Searching crystals that contain gallium for a given mean nearest-neighbour distance

The search covers 10 crystals that contain gallium, looking for a mean nearest-neighbour distance of 2.4666 Å give or take 0.0300 Å. Each candidate is calculated in turn, with PBE+D3(BJ) in Quantum ESPRESSO 7.5. The mean atomic mass of each candidate is already known and is listed below.

<table>
<tr><th>candidate</th><th>structure</th><th>mean atomic mass (u)</th></tr>
<tr><td>Al2GaBN4</td><td>Cm</td><td>23.8</td></tr>
<tr><td>NaGaBr4</td><td>Cmcm</td><td>68.7</td></tr>
<tr><td>GaN</td><td>WC type</td><td>41.9</td></tr>
<tr><td>GaBSbN</td><td>P-6m2</td><td>54.1</td></tr>
<tr><td>GaInTe2</td><td>R3m</td><td>109.9</td></tr>
<tr><td>GaAlP2</td><td>P-4m2</td><td>39.7</td></tr>
<tr><td>GaTlTeSe</td><td>P-6m2</td><td>120.2</td></tr>
<tr><td>Ga4Au4Se7S</td><td>P3m1</td><td>103.2</td></tr>
<tr><td>Ga4SeS3</td><td>P3m1</td><td>56.8</td></tr>
<tr><td>GaInTeSe</td><td>R3m</td><td>97.8</td></tr>
</table>

For crystals that contain gallium, earlier results link a higher mean atomic mass with a larger mean nearest-neighbour distance in most cases. That trend steers the choice of candidate. The search starts with Al2GaBN4, whose mean nearest-neighbour distance comes out at 1.7483 Å. The result falls short. Choosing a higher mean atomic mass leads to GaInTeSe (97.8 u), which gives 2.6445 Å. Above the target, so the search moves to a lower mean atomic mass. NaGaBr4, with 68.7 u, gives 2.4609 Å. Having found the crystal that meets the target, the search stops after three runs.